## Target change in volume per atom in bromine-doped crystals: a candidate search

A change in volume per atom of 0.87 %, with a tolerance of 0.20 %, is to be found among 10 bromine-doped crystals. Each candidate is calculated separately with r2SCAN in the unnamed code.

The following table lists the previously calculated distance to the site's neighbours of each candidate.

```
candidate     crystal structure                      defect  mean distance to neighbours (Å)
GeNi2O4                  spinel  Br-doped, cell of 28 atoms                           2.3709
Sn3Te2Se                  P-3m1  Br-doped, cell of 24 atoms                           3.1810
NaSc2AgTe4               P4/mmm  Br-doped, cell of 32 atoms                           3.0912
In4SeS3                      Pm  Br-doped, cell of 32 atoms                           2.9110
In2CuAsSe2                I-4m2  Br-doped, cell of 30 atoms                           2.9108
SrTiO3         cubic perovskite  Br-doped, cell of 40 atoms                           2.3320
Cu3AsS4                  Pmn2_1  Br-doped, cell of 32 atoms                           2.6077
AlN                    wurtzite  Br-doped, cell of 72 atoms                           2.4529
Ag2HgSnSe2S2                 C2  Br-doped, cell of 32 atoms                           2.9147
BaScCuSe3                  Cmcm  Br-doped, cell of 36 atoms                           2.8487
```

Among bromine-doped crystals, change in volume per atom mostly falls as distance to the site's neighbours rises according to earlier results. This trend was used to pick the next candidate.

For Br-doped AlN, taken as the first candidate, 2.81 % is obtained. This is too high, so a crystal with a larger distance to the site's neighbours is taken next: Br-doped BaScCuSe3, with a distance to the site's neighbours of 2.8487 Å. It gives 0.86 %. This crystal meets the tolerance and is the one that was looked for.